The search covers 12 crystals that contain arsenic. Target: a band gap of 1.318 eV, within 0.070 eV. Each candidate is calculated in turn, with MS2 in GPAW. The structures were relaxed beforehand with PBE. The mean atomic mass of all candidates is already at hand:

| candidate | structure | mean atomic mass (u) |
|---|---|---|
| GaInAs2 | P3m1 | 83.6 |
| In3AsP2 | P3m1 | 80.2 |
| Al7As4P3 | C2 | 41.5 |
| In4Sb2AsP | Pm | 101.1 |
| AlAs | wurtzite | 51.0 |
| Al2GaAs2P | Imm2 | 50.8 |
| Al3SbAsP | P3m1 | 51.4 |
| GaCuAsCl | I2_12_12_1 | 60.9 |
| GaInSbAs | Pmm2 | 95.3 |
| Ga2Tl2SbAsP2 | Pmm2 | 100.9 |
| In4SbAs2P | Amm2 | 95.2 |
| Ga4SbAs3 | P-43m | 78.2 |

Earlier results for crystals that contain arsenic show a trend. Those with a higher mean atomic mass mostly have a smaller band gap. This guides the choice.

First up: AlAs, with a calculated band gap of 2.127 eV. The result is too high. Next is Ga4SbAs3, with a higher mean atomic mass (78.2 u). It gives 0.161 eV. A straight line through the last two results points to a mean atomic mass of roughly 62.2 u. Among those left, GaCuAsCl is nearest with 60.9 u. Its result is 0.355 eV. This undershoots. The search turns to Al3SbAsP, whose mean atomic mass is lower at 51.4 u. The result is 0.908 eV. The search is complete, with four runs made in total. It did not find the wanted crystal. Its mean atomic mass should be between 51.0 u and 51.4 u, judging by the results and the search rule. The untried candidates all lie outside that range. Al3SbAsP's result of 0.908 eV was the closest.